Tuning the electronic permittivity of Cs2O (R-3m) through the biaxial strain in the (0001) plane

At which biaxial strain in the (0001) plane does the electronic permittivity of Cs2O (R-3m) come to 4.829, within 0.010? This is determined here by calculations with LDA, carried out in Quantum ESPRESSO. The geometries of the crystals come from an earlier relaxation with PBEsol. Runs can be performed at -1.5, 0, +1.5 and +3 %, and at no settings in between.

The first run, at 0 %, gives 4.764.

The value is below the target. Since one run alone does not indicate the direction, a second calculation follows at -1.5 %, yielding 4.830.

The result lies within the tolerance, and the search is complete after two runs.

If one interpolates between the runs, 4.829 is obtained exactly at approximately -1.48 %.